Which of 9 crystals of space group R-3m that contain oxygen has a density of 5.704 g/cm³, within 0.100 g/cm³? We calculate the density with PBEsol in Quantum ESPRESSO 7.5, one candidate after another. We start from the known mean atomic mass of the candidates, listed below.

```
candidate,mean atomic mass (u)
CoO,37.5
LaSb5O12,52.2
Ba2MgB2O6,37.9
Cs2ZnS2O6,44.7
Mg3ZnGe2O8,29.4
CaFe4O8,30.1
ScAgO2,46.2
Mn3CoO4,36.0
AuSbO2,87.7
```

The choice follows a trend from earlier results for crystals of space group R-3m that contain oxygen: where the mean atomic mass is higher, the density is mostly higher as well.

1. We begin with LaSb5O12, which gives 6.115 g/cm³.
2. To bring the result down, we take a crystal with a lower mean atomic mass, namely ScAgO2 at 46.2 u. Its result is 5.690 g/cm³.

This crystal is the one the search looks for, so it ends here.